At which pressure does the lattice parameter c of ZrCl4 (P2/c) reach 6.163 Å, within 0.020 Å? Calculations with MACE-MPA-0+D3(BJ) in MACE answer this. Only 0, 1.5, 3 and 6 GPa are possible as settings for the runs.

The first run, at 0 GPa, gives 6.278 Å.

So far the result is too high. It is known that pressure usually shortens the lattice parameters. This points to 3 GPa as the next setting, which gives 6.085 Å.

Drawing a straight line through the last two results puts the target near 1.8 GPa. The next run is at 1.5 GPa, the nearest setting available, and gives 6.172 Å.

This result is close enough to the target, so no further run is needed.